Which of 8 crystals of space group R3 has a band gap of 1.196 eV, to within 0.100 eV? To answer this, the band gap is calculated for one candidate at a time, with PBE in the unnamed plane-wave code.

For each candidate, the volume per atom is already known from previous calculations. These values are collected below.

\begin{tabular}{lr}
\hline
candidate & volume per atom (Å³) \\
\hline
Hf3Ge3N8 & 13.68 \\
Li7NbO6 & 9.41 \\
LaSc2AlO6 & 12.24 \\
LiNbAgSbO6 & 11.70 \\
ScAl2InO6 & 10.29 \\
NaLi3Nb2Sb2O12 & 11.15 \\
AlB2N3 & 7.50 \\
Li7TaO6 & 9.42 \\
\hline
\end{tabular}

Within crystals of space group R3, earlier calculations suggest that a larger volume per atom usually comes with a smaller band gap. That tendency guides which candidate is tried next.

Starting with LaSc2AlO6, we obtain a band gap of 4.210 eV.

As the result lies above the target, the next choice is Hf3Ge3N8, with a larger volume per atom of 13.68 Å³. It gives 1.128 eV.

This is the crystal that was sought, so the search stops after two runs.